Using PBE+D3(BJ) in GPAW, we look for the biaxial strain in the (0001) plane at which HfAsI (P3m1) has a volume per atom of 28.28 Å³, give or take 0.09 Å³. The settings we can compute are limited to -2, -1, 0, +1 and +2 %.

At 0 %, the first run gives 27.38 Å³.

With the value too low at this point, the physics helps: stretching a crystal usually gives it more volume. Following that, the next setting is +2 %, which gave 28.26 Å³.

With that, the result is within the tolerance and the search is done.